This part of the data set asks at which pressure the mean nearest-neighbour distance of AlBiO3 (cubic perovskite) reaches 2.019 Å, within 0.001 Å. The answer comes from calculations with r2SCAN in the unnamed code. The data set contains runs for 0, 2.5, 5 and 10 GPa, and for no other settings.

A first run is made at 2.5 GPa. It gives 2.026 Å. We know that pressure usually brings the atoms closer together. With the value so far too high, the next run is placed at 10 GPa. It gives 2.005 Å. A straight line through the last two runs reaches the target at about 5.0 GPa. The nearest available setting is 5 GPa, which gives 2.019 Å. The result is within the tolerance, so the search stops here.